The task is to find the biaxial strain in the (001) plane at which Ba2Tl2CuO6 (Cmce) has a density of 8.154 g/cm³, to within 0.020 g/cm³. Each run uses PET-MAD-S 1.6 in UPET 0.3.1. Runs can only be done at -2.4, -1.6, -0.8 and 0 %. Nothing in between is available.

A first run at 0 % gives a value of 7.950 g/cm³.

The value so far is too low. Since stretching a crystal usually lowers its density, the next run moves to -0.8 %, which gives 8.030 g/cm³.

A straight line through the last two runs reaches the target at about -2.04 %. The nearest available setting is -2.4 %, which gives 8.190 g/cm³.

The results at -2.4 % and -0.8 % enclose the target. At -1.6 %, between them, the calculation gives 8.109 g/cm³.

Between the neighbouring settings -2.4 % and -1.6 % the result passes 8.154 g/cm³, yet neither lands within the tolerance. -2.4 % is nearer, at 8.190 g/cm³. By straight-line interpolation, the target would be reached at about -2.04 %.